This section determines, by PBEsol calculations in SIESTA 5.4.2, the biaxial strain in the (110) plane for which the minimum direct gap of Sr2SnO4 (I4/mmm) is 3.045 eV, within 0.020 eV. These calculations used structures relaxed in advance with r2SCAN. The setting can take only the values -1.6, -0.8, 0, +0.8 and +1.6 %, and no others are available for calculation.

The initial run is made at 0 % and gives 3.006 eV. Since the value is too low and its dependence on the setting is not yet known, a further run is made at −0.8 %. It gives 3.096 eV. The search ended without a matching setting. The results for −0.8 % and 0 %, adjacent among the available settings, bracket the target of 3.045 eV, yet both lie outside the tolerance. The nearest result, 3.006 eV, belongs to 0 %, and a straight line between the two results reaches the target at approximately −0.35 %.